This part of the work searches over shear strain between [100] and [001] for TaNbN2 (Pmm2) until its mean nearest-neighbour distance matches 2.198 Å to within 0.002 Å, using PBEsol calculations in GPAW. We can carry out the calculations at 0, +1.5, +3 and +4.5 %, and at no other settings.

Starting from 0 %, we get 2.208 Å. A value that is too high from the very end of the range narrows things down to one side. Our next run therefore used +3 %, and it returned 2.184 Å. The linear estimate from the two most recent runs is about +1.3 %, so we went to the nearest available setting, +1.5 %. That gives 2.197 Å. We are now within the tolerance of the target, so no further runs are needed. In total the search took three runs.